### In search of the right biaxial strain in the (001) plane: the volume per atom of Na3AsSe3 (P2_13)

Calculations with PBEsol, performed in VASP, are used to locate the biaxial strain in the (001) plane at which Na3AsSe3 (P2_13) has a volume per atom of 24.061 Å³, within 0.070 Å³. Calculations are available only at the following settings: -2.4, -1.2, 0, +1.2 and +2.4 %.

A first calculation at +1.2 % yields 24.747 Å³. It is well established that stretching a crystal usually gives it more volume. As the current result was too high, the setting −1.2 % was the sensible next choice, and it returned 24.072 Å³. The value is acceptably close to 24.061 Å³, and no further runs are required.